Which of 12 crystals that contain barium has a volume per atom of 30.94 Å³, within 1.00 Å³? The volume per atom is calculated with MACE-MPA-0 in MACE, one candidate at a time. The table gives the known mean atomic mass of every candidate.

```
candidate   structure  mean atomic mass (u)
BaGe2PbO6       Fm-3m                  58.6
BaSr2Zr3O9       Cmmm                  48.7
Ba2ZrSnSe6     P4/mmm                  95.8
BaCdPF         P4/nmm                  74.9
Ba3SnO          Pm-3m                 109.3
BaSrZrTiO6       Pmmm                  46.0
BaZr2PbS6      P4/mmm                  71.9
Ba3Sn2       P4_32_12                 129.9
BaTiAl2O6         R32                  33.5
BaO2           I4/mmm                  56.4
Ba4BiPSe         I4mm                 124.0
Ba3CaTa2O9   P6_3/mmc                  63.9
```

The mean atomic mass serves as a guide here, since earlier results for crystals that contain barium show that a higher mean atomic mass mostly comes with a larger volume per atom.

The calculation for BaO2, the first candidate, yields 17.41 Å³. The value falls short of the target, so the next candidate has a higher mean atomic mass. Ba2ZrSnSe6, at 95.8 u, gives 30.40 Å³. The crystal fits the target 30.94 Å³. The search is finished.